Target: a lattice parameter b of 3.7300 Å ± 0.0004 Å for TiO2 (C2/m). The setting varied is share of O replaced by N, and each run is an r2SCAN calculation in the unnamed plane-wave code. The available settings are limited to 0, 3.12, 6.25 and 12.5 %.

Run 1 is at 0 % and gives 3.7329 Å. The first run used a setting at one end of the available range, and its value was too high. Only settings on one side therefore remain, and the next is 3.12 %, which gives 3.7312 Å.

The last two runs, joined by a straight line, point to about 5.3 %. Taking the nearest available setting, 6.25 %, gives 3.7301 Å. This meets the target within the tolerance, and the search finished after three runs.